## Pressure as a control on the volume per atom of Sr2CuI2Cl4 (I4/mmm)

For Sr2CuI2Cl4 (I4/mmm), the question is which pressure yields a volume per atom of 28.8 Å³ within 0.3 Å³. Calculations with PBE, carried out in GPAW 26.7.0, provide the answer. It should be kept in mind that the calculations were restricted to 0, 1.5, 3 and 4.5 GPa.

We begin at 0 GPa, where the calculation yields 34.8 Å³. The current value is too high, and the physics offers a clear guide here: pressure lowers the volume per atom. Following this, the search turns to 1.5 GPa, where the value is 31.4 Å³. A linear estimate from the last two results places the target near 2.6 GPa. We therefore run at 3 GPa, the closest available setting, and obtain 29.7 Å³.

The last step went in the right direction but not far enough, so the next run goes further, to 4.5 GPa. It gives 28.6 Å³. The value falls within the tolerance, and the search stops here, having used four runs. An interpolation between the runs places the exact value of 28.8 Å³ near 4.23 GPa.